We search 14 crystals that contain chlorine for a band gap of 5.1 eV, within 0.2 eV, using PBE+D3(BJ) calculations in GPAW, one candidate after another. The table below lists the volume per atom of every candidate, taken from earlier calculations.

```
candidate            volume per atom (Å³)
CuCl2 (P4/mmm)                     25.018
Ti2BrN2Cl (Pmm2)                   17.259
ZrBr3Cl (P1)                       31.113
HfTiN2Cl2 (P2_1/m)                 17.937
Cs2CaH2Cl2 (P4/mmm)                30.286
CuCl (I4_1/amd)                    20.262
ScNbP2Cl2 (Pm)                     18.047
BaCl2 (fluorite)                   32.475
SbAsP2Cl2 (P-6m2)                  24.390
ZrVAs2Cl2 (Pm)                     20.884
ZrTi3N4Cl4 (Cmm2)                  17.223
NbCl4 (C2/m)                       24.059
RbCl (rock salt)                   35.664
TaSbCl8 (Cmmm)                     26.969
```

For crystals that contain chlorine, the volume per atom and the band gap mostly rise together in earlier results, with a larger volume per atom going with a larger band gap. The choice below follows this.

We start with Cs2CaH2Cl2. Its band gap comes out as 3.7 eV. The result is too low, so the search moves to a larger volume per atom. For RbCl, with 35.664 Å³, the value is 5.0 eV. Here the search ends, since this is the crystal we wanted.